We search 13 crystals that contain arsenic for a minimum direct gap of 2.8 eV, with a tolerance of 0.1 eV. Candidates are calculated one by one using PBE in VASP. The following table gives the volume per atom of the candidates, taken from earlier calculations.

| candidate | structure | volume per atom (Å³) |
|---|---|---|
| AlGa2As3 | Cm | 23.68 |
| Li3AlMo2As2O14 | P-1 | 11.60 |
| CsLaAl2As2 | Pm | 35.11 |
| LiAsF6 | R-3 | 12.80 |
| Al3Ga2As2P3 | Cm | 21.92 |
| Y4CdAs4S | R3m | 32.57 |
| Al2In2SbAs2P | Pm | 27.07 |
| MgGeAsN | P3m1 | 18.59 |
| Mg2CdAsP | P3m1 | 21.26 |
| AlAs | Pa-3 | 21.61 |
| Ta2PbAs2O9 | I4/mmm | 12.96 |
| Ga3As2P | Cm | 22.72 |
| Al2GaSb2As | Pm | 27.88 |

Within crystals that contain arsenic, earlier results show that the minimum direct gap is mostly smaller when the volume per atom is larger. Candidates are chosen with this in mind. First we calculate Al2In2SbAs2P: the minimum direct gap is 0.3 eV. The result falls short of the target. We pick a crystal with a smaller volume per atom, Ta2PbAs2O9 at 12.96 Å³, and obtain 1.9 eV. The value is too low. Li3AlMo2As2O14, with a smaller volume per atom of 11.60 Å³, comes next and gives 2.8 eV. This is the crystal the search was looking for.